To find a crystal with a shear modulus of 4.7 GPa, within 1.0 GPa, among 11 crystals of space group R3m that contain sulfur, the candidates are calculated successively with PET-OMAD-S in UPET. Earlier calculations provide the volume per atom for every candidate, as given in the following table.

| candidate | volume per atom (Å³) |
|---|---|
| ZnAlPS | 19.827 |
| Mg3Hg4Se5S2 | 26.629 |
| CdPb3Se3S | 26.111 |
| Cd5Te2Se2S | 29.741 |
| Cd8TeSe4S3 | 27.513 |
| Cs4SnTe3S | 45.540 |
| ScCdPS | 24.947 |
| Ga4CdBi4S | 30.275 |
| Cd2Pb3Te2S3 | 26.016 |
| GeS | 19.494 |
| ZnGa4As4S | 22.080 |

For crystals of space group R3m that contain sulfur, earlier results suggest that a larger volume per atom usually accompanies a lower shear modulus, and the candidates are chosen with this in mind. The first calculation, for ScCdPS, gives a shear modulus of 9.8 GPa. The result lies above the target. A candidate with a larger volume per atom is therefore selected, namely Cd8TeSe4S3, at 27.513 Å³, and its calculation yields 14.3 GPa. Against the expected tendency, Cd8TeSe4S3 lies further from the target than before. The volume per atom evidently does not determine the outcome on its own, and the search proceeds. To lower the result, the search moves to a larger volume per atom, selecting Ga4CdBi4S (30.275 Å³). The value obtained is 16.6 GPa. For Ga4CdBi4S, the value departs from the target rather than approaching it. This shows that the volume per atom is not all that matters, and further candidates are considered. Being too high, this value points to a crystal with a larger volume per atom. Cs4SnTe3S, with 45.540 Å³, is calculated next and gives 5.2 GPa. This crystal is therefore the one sought, and the search ends.